# Screening films with (0001) faces for a target work function

Which of 9 films with (0001) faces has a work function of 5.087 eV, to within 0.040 eV? We calculate the work function with PBEsol in VASP 6.6.1, one candidate at a time.

The mean nearest-neighbour distance of each candidate is known from earlier calculations and is listed below.

| candidate | crystal structure | film | mean nearest-neighbour distance (Å) |
|---|---|---|---|
| Co(0001) | hcp | 7.9 Å | 2.384 |
| Ti3Nb2(0001) | – | 12 Å, Nb at the surface | 2.866 |
| TaSi2(0001) | P6_422 | 13.1 Å | 2.574 |
| Mn3Sn(0001) | P6_3/mmc | 6.4 Å | 2.531 |
| In3Ni2(0001) | P-3m1 | 15.8 Å | 2.622 |
| FeCo2(0001) | P-3m1 | 6.1 Å | 2.440 |
| In3Ag2(0001) | P-3m1 | 17.5 Å | 2.836 |
| Zn(0001) | hcp | 12.0 Å | 2.612 |
| ScCd3(0001) | – | 10 Å, Cd at the surface | 2.997 |

A useful guide comes from earlier results for films with (0001) faces. Those with a larger mean nearest-neighbour distance mostly have a smaller work function, so we pick candidates with this in mind.

1. We begin with Zn(0001), for which the calculation gives 4.155 eV.
2. Too low, then, and so the next candidate should have a smaller mean nearest-neighbour distance. We take Co(0001) (2.384 Å) and find 5.083 eV.

That is close enough to the target of 5.087 eV, so this crystal is our answer.